GaAs (Pa-3): pressure required for a specified mean nearest-neighbour distance

The task is to find the pressure at which the mean nearest-neighbour distance of GaAs (Pa-3) reaches 2.4027 Å, within 0.0010 Å. Each run is an r2SCAN calculation in VASP. Only the settings 0, 1.5, 3 and 6 GPa are supported for runs.

Starting at 0 GPa, the run returns 2.4152 Å. The current value is too high. Since pressure usually brings the atoms closer together, the next run uses 1.5 GPa, which gives 2.4083 Å.

A straight line through the last two runs reaches the target at about 2.7 GPa. The nearest available setting is 3 GPa, which gives 2.4025 Å. That lies within the tolerance, which ends the search.

The complete sequence of runs, as performed, is given in the table that follows.

| pressure (GPa) | mean nearest-neighbour distance (Å) |
|---|---|
| 0 | 2.4152 |
| 1.5 | 2.4083 |
| 3 | 2.4025 |